Using UPET and PET-OMAD-S, we search for the thickness of a film with (110) faces at which ZrSi2 (Fddd) reaches a mean nearest-neighbour distance of 2.5416 Å within 0.0050 Å. Calculations are available only at the following settings: 4.4, 6.6, 8.8 and 11 Å.

The first run, at 6.6 Å, gives 2.5065 Å. So far the value is below the target. A second point at 11 Å gives 2.5613 Å. Since the target falls between the values at 6.6 Å and 11 Å, the next run is at 8.8 Å, between the two. The result is 2.5383 Å. Here the result meets the target within the tolerance, and the search is complete after three runs.